**Finding the pressure that gives TiNiSi4 (Amm2) a target mean nearest-neighbour distance**

For TiNiSi4 (Amm2) we ask which pressure gives a mean nearest-neighbour distance of 2.452 Å within 0.002 Å. The answer comes from a series of PBE calculations carried out in VASP 6.6.1. Keep in mind that runs are possible only at 0, 2, 4 and 8 GPa.

The first run, at 0 GPa, gives 2.466 Å. So far the result is too high. We know that pressure usually brings the atoms closer together, and this tells us which side to move to. The next setting is 4 GPa, and it gives 2.456 Å.

The last step went the right way but not far enough, so we go further, to 8 GPa. This gives 2.446 Å. The settings 4 GPa and 8 GPa are neighbours, and 2.452 Å lies between their results. Since neither is close enough, we report 4 GPa as the nearest, with 2.456 Å. A straight line between the two results would give 2.452 Å at about 5.6 GPa.